Among 16 crystals of space group R3m, which one reaches a band gap of 0.93 eV, to within 0.09 eV? Candidates are calculated one by one with LDA in Quantum ESPRESSO. Structural relaxation was done beforehand with r2SCAN. Here is the mean atomic mass of each candidate, known beforehand.

| candidate | mean atomic mass (u) |
|---|---|
| Si9Sn | 37 |
| B5Sb2P3 | 39 |
| GaInSb2 | 107 |
| ZnHgTeSe | 118 |
| K2IBrO6 | 38 |
| CdHg3Te4 | 153 |
| B5As2P3 | 30 |
| Ta2AlC | 100 |
| Al4As3P | 45 |
| Zr2HfNb2N5 | 62 |
| MgGaInS4 | 48 |
| KNbO3 | 36 |
| Y3AlInN5 | 48 |
| Si9Ge | 33 |
| ZnCd4Se2S3 | 77 |
| SiC | 20 |

Earlier results for crystals of space group R3m show that those with a higher mean atomic mass mostly have a smaller band gap. This guides the choice of the next candidate.

The calculation for Si9Sn, the first candidate, gives 0.00 eV. Too low, so I pick SiC, whose mean atomic mass is lower at 20 u. Its result is 1.97 eV. A straight line through the last two results puts the target at a mean atomic mass of about 29 u. Of those left, B5As2P3 comes nearest (30 u). It gives 1.01 eV. This is the crystal that was looked for, so the search ends here.